### The electron affinity of films with (110) faces: a targeted search

We look for a crystal among 12 films with (110) faces whose electron affinity is 3.11 eV, to within 0.06 eV. Each candidate is calculated separately with WC, using SIESTA 5.4.2. All structures come from a preceding relaxation carried out with PBEsol. The table below lists the band gap of each candidate, known from earlier calculations.

```
candidate      crystal structure                    film  band gap (eV)
SiC(110)             zinc blende        10.8 Å, H-capped           1.72
InAs(110)            zinc blende                   4.3 Å           1.62
HgS(110)             zinc blende                  10.4 Å           0.77
In2SbAs(110)                   –  9 Å, Sb at the surface           0.73
In2PN(110)                Pmc2_1                  16.6 Å           0.42
Mg3Zn2O5(110)             I4/mmm                   4.2 Å           2.01
TiPdSi(110)         half-Heusler                   4.1 Å           0.16
HgSe(110)            zinc blende                  13.1 Å           0.41
In2AsN(110)                    –   9 Å, N at the surface           0.21
ZrPtGe(110)         half-Heusler                  10.8 Å           0.16
In2AsP(110)                    –   9 Å, P at the surface           1.00
GaN(110)             zinc blende                  14.6 Å           1.63
```

Previous results for films with (110) faces suggest a rule we can use here: a larger band gap mostly comes with a smaller electron affinity. We pick candidates accordingly.

1. We start with In2PN(110) and obtain an electron affinity of 4.63 eV.
2. We are above the target and go to a larger band gap: the calculation for Mg3Zn2O5(110), with a band gap of 2.01 eV, yields 2.63 eV.
3. From a linear estimate through the two most recent results, the target should lie at a band gap of about 1.63 eV. The next candidate is GaN(110), with 1.63 eV, and it gives 4.10 eV.
4. Joining the two latest results by a straight line, we expect the target near a band gap of 1.89 eV. We take SiC(110), whose band gap of 1.72 eV is nearest, and obtain 3.39 eV.

Here the search is closed with a negative result. The wanted crystal, aimed at 3.11 eV, should have a band gap from 1.72 eV to 2.01 eV, judging by the guiding rule and the data at hand. No untried candidate has a band gap there. Of all four runs, the one closest to the goal gave 3.39 eV for SiC(110).